The question addressed here is at which share of Ge replaced by Ti the longitudinal speed of sound of Ge2N2O (Cmc2_1) reaches 6.8 km/s, within 0.1 km/s. It is answered by PBEsol calculations in the unnamed code. The set of settings at which runs are possible is limited to 25, 50, 75 and 100 %.

The first run, at 25 %, gives 5.8 km/s. The search began at an extreme of the available settings. The value obtained there was too low, which leaves only settings on one side. Of these, 75 % is taken next and gives 6.4 km/s. The last step was in the correct direction but too small. A further step to 100 % yields 7.0 km/s. Neither 75 % nor 100 % gives a result within the tolerance, although they are neighbouring settings and the target, 6.8 km/s, lies between their results. The closest result is 7.0 km/s, for 100 %. A linear estimate places the target at about 92 %.